Films with (11-20) faces: selection by electron affinity

This report covers a search among 12 films with (11-20) faces for an electron affinity of 3.902 eV within 0.100 eV. Each candidate is calculated separately with PBEsol in SIESTA. Structures used here come from an earlier relaxation with r2SCAN. Earlier calculations give the following values of band gap for the candidates.

| candidate | crystal structure | film | band gap (eV) |
|---|---|---|---|
| SiC(11-20) | wurtzite | 6.2 Å, H-capped | 3.295 |
| Ga3AlAs4(11-20) | P3m1 | 10.0 Å | 1.371 |
| GaInAsN(11-20) | P3m1 | 5.6 Å | 0.495 |
| B2PN(11-20) | R3m | 8.7 Å | 0.202 |
| ZnSe(11-20) | wurtzite | 6.1 Å | 2.616 |
| CsLuS2(11-20) | R-3m | 5.9 Å | 1.718 |
| Zn4HgTe5(11-20) | R3m | 8.7 Å | 1.653 |
| Al2SbP(11-20) | P3m1 | 14.3 Å | 0.685 |
| NaSnP(11-20) | P6_3mc | 5.9 Å | 0.978 |
| LuZnCuAs2(11-20) | P3m1 | 4.0 Å | 1.293 |
| MgZnO2(11-20) | R3m | 4.9 Å | 2.172 |
| GaInP2(11-20) | R3m | 6.0 Å | 0.548 |

Earlier results for films with (11-20) faces show that those with a larger band gap mostly have a smaller electron affinity. This guides the choice of candidates.

Run 1: NaSnP(11-20), 2.935 eV. Below target. The next candidate, B2PN(11-20), has a smaller band gap of 0.202 eV and returns 4.649 eV. The last two results, joined by a straight line, point to a band gap of roughly 0.540 eV. Next: GaInP2(11-20) (0.548 eV), result 4.682 eV. The value for GaInP2(11-20) went the wrong way, which shows that band gap is not all that counts. The search proceeds. Since the result is above target, Al2SbP(11-20) is chosen for its larger band gap of 0.685 eV. It gives 3.905 eV. Al2SbP(11-20) meets the target with 3.905 eV, after four runs.